Finding the biaxial strain in the (001) plane that sets the band gap of Si2GeO6 (C222)

This search looks for the biaxial strain in the (001) plane at which the band gap of Si2GeO6 (C222) comes to 4.46 eV, within 0.01 eV. Each run uses PBE in GPAW 26.7.0. Only the values 0, +1, +2 and +3 % can be sampled in the calculations.

At 0 %, the first run gives 4.50 eV. Run one used the outermost setting, and the value came out too high. The remaining settings are all on one side. The search moved to +2 %. This run gave 4.39 eV. A linear estimate from the last two runs puts the target near +0.7 %. The closest setting is +1 %. It gives 4.46 eV. The result is within the tolerance, so the search stops. In total we made three runs.